Which pressure gives HfTe2 (CdI2 type) a volume per atom of 31.02 Å³, within 0.07 Å³? To find out, we calculate the volume per atom with rVV10 in VASP at several settings. We can carry out runs at 0, 0.5, 1 and 1.5 GPa and at no other settings.

Starting at 0 GPa, we find 31.56 Å³. So far the value is too high. Physics gives a clear hint here: pressure lowers the volume per atom. Following that hint, we move to 0.5 GPa and obtain 31.01 Å³. This is within the tolerance, and the search ends here after two runs.